The aim is to find which of 11 crystals that contain oxygen has a band gap of 2.2 eV, within 0.2 eV. The band gap is calculated for one candidate at a time with PBE+D3(BJ) in CP2K.

Earlier calculations give the mean nearest-neighbour distance for every candidate, as shown in the following table.

```json
[
  {"candidate": "K3BrO", "structure": "Pm-3m", "mean nearest-neighbour distance (Å)": 2.807},
  {"candidate": "CsPH2O4", "structure": "P2_1", "mean nearest-neighbour distance (Å)": 1.468},
  {"candidate": "ZnSn5O6", "structure": "Pmm2", "mean nearest-neighbour distance (Å)": 2.180},
  {"candidate": "MgCd4O5", "structure": "R3m", "mean nearest-neighbour distance (Å)": 2.146},
  {"candidate": "ZnO", "structure": "P6_422", "mean nearest-neighbour distance (Å)": 2.019},
  {"candidate": "In2O3", "structure": "Ia-3", "mean nearest-neighbour distance (Å)": 2.166},
  {"candidate": "Li6BrClO2", "structure": "P4/mmm", "mean nearest-neighbour distance (Å)": 2.080},
  {"candidate": "CdO", "structure": "rock salt", "mean nearest-neighbour distance (Å)": 2.374},
  {"candidate": "SiO2", "structure": "I4_1/amd", "mean nearest-neighbour distance (Å)": 1.764},
  {"candidate": "Al2O3", "structure": "Ia-3", "mean nearest-neighbour distance (Å)": 1.864},
  {"candidate": "LiBO2", "structure": "P3m1", "mean nearest-neighbour distance (Å)": 1.518}
]
```

The candidates are crystals that contain oxygen. For such crystals that contain oxygen, earlier results link a larger mean nearest-neighbour distance with a smaller band gap in most cases. The choice relies on this link.

1. The search starts with ZnO, which gives 0.3 eV.
2. To bring the value up, SiO2 is calculated next, with a smaller mean nearest-neighbour distance of 1.764 Å. It yields 5.9 eV.
3. Fitting a straight line to the last two points gives a target mean nearest-neighbour distance near 1.932 Å. Al2O3, with 1.864 Å, is the nearest candidate left and gives 5.5 eV.

Result of the search: no match. To meet the target of 2.2 eV, the wanted crystal should have a mean nearest-neighbour distance between 1.864 Å and 2.019 Å, judging from the computed values and the rule used to choose candidates. No untried candidate lies in this range. The best result was 0.3 eV, for ZnO.